For ReSeO6 (P6/mmm), the question is which pressure brings the mean nearest-neighbour distance to 1.8763 Å within 0.0010 Å. Calculations with SevenNet-l3i5 in SevenNet 0.13.0 were used to find out. Because the available runs cover just 0, 1.5, 3 and 4.5 GPa, the question can only be answered to the resolution of these settings.

A first run was made at 0 GPa, and the result is 1.8822 Å. It is known that pressure usually brings the atoms closer together. As the result up to this point was too high, this pointed towards 1.5 GPa, which gave 1.8766 Å. Since this is within the tolerance, the search stopped at this point, having taken two runs.